The exercise asked at which strain along [010] under uniaxial stress the volume per atom of CuRh (Pmma) reached 13.347 Å³, within 0.007 Å³. Calculations with PBE in VASP were used to answer it. The available settings were -2.4, -1.2, 0, +1.2 and +2.4 %, and no calculations were made between or beyond them.

Starting at 0 %, we found 13.285 Å³. At this stage the value was too low. It is known that stretching a crystal usually gives it more volume. The search therefore continued with +2.4 %, and the result was 13.345 Å³. With the result inside the tolerance around the target of 13.347 Å³, the search finished after two runs.